We search 13 crystals that contain aluminium for a maximum zone-centre phonon frequency without LO shift of 310 cm⁻¹, within 20 cm⁻¹, with one PET-MAD-S 1.6 calculation in UPET per candidate. Values of bulk modulus for all candidates, taken from earlier calculations, are as follows.

```
candidate,structure,bulk modulus (GPa)
Al2Ga3InN6,P3m1,182.21
ScAl2In3N6,P31m,162.58
Mg10Al3Sn,Cm,46.36
Al3SiB5,Amm2,161.41
Hf4AlN3,P6_3/mmc,178.90
LiAl2AgS4,I-4,54.48
Al3Ga3AsP5,P3m1,78.11
ScAl2InN4,P2/m,226.53
Al7AsP6,R3m,78.04
TaAlC2,R-3m,252.33
ZrAlAg,Imma,109.56
AlIn5As2P4,P3m1,58.76
Ti3Al2RuN2,P3m1,143.02
```

Earlier results for crystals that contain aluminium show that those with a higher bulk modulus mostly have a higher maximum zone-centre phonon frequency without LO shift, which guides the choice. The first candidate, Al3Ga3AsP5, gives 470 cm⁻¹. The value exceeds the target, so Mg10Al3Sn, with a lower bulk modulus of 46.36 GPa, comes next and gives 317 cm⁻¹. This is within tolerance: Mg10Al3Sn gives 317 cm⁻¹, found in two runs.